A search among crystals that contain silicon for a chosen band gap

The question was which of 8 crystals that contain silicon has a band gap of 5.41 eV, within 0.20 eV. The band gap had to be calculated with LAK in VASP for one candidate at a time. The calculations used crystal structures that had previously been relaxed with r2SCAN. The known values of mean atomic mass for the candidates are these:

| candidate | structure | mean atomic mass (u) |
|---|---|---|
| Si4Ge4PbC | Imm2 | 62.21 |
| SrGaSiH | P3m1 | 46.61 |
| Cu3Si2GeP6 | C2 | 42.11 |
| ZrHf2SiO8 | Cmmm | 50.36 |
| TaWSiC | R3m | 101.22 |
| SiO2 | rutile | 20.03 |
| Si3GeO8 | P-4m2 | 23.74 |
| Si7Ge | R3 | 33.65 |

Earlier results for crystals that contain silicon show that those with a higher mean atomic mass mostly have a smaller band gap. I used this to guide the choice of candidates.

The first candidate was Si4Ge4PbC, for which the band gap came out as 0.00 eV.

To bring the value up, the next crystal needed a lower mean atomic mass. I took SiO2, with 20.03 u, and the result was 6.78 eV.

From a linear estimate through the last two results, a mean atomic mass of about 28.55 u would be needed. The nearest candidate left was Si3GeO8, at 23.74 u, giving 5.28 eV.

That result identifies the crystal I was looking for, and no further candidates were examined.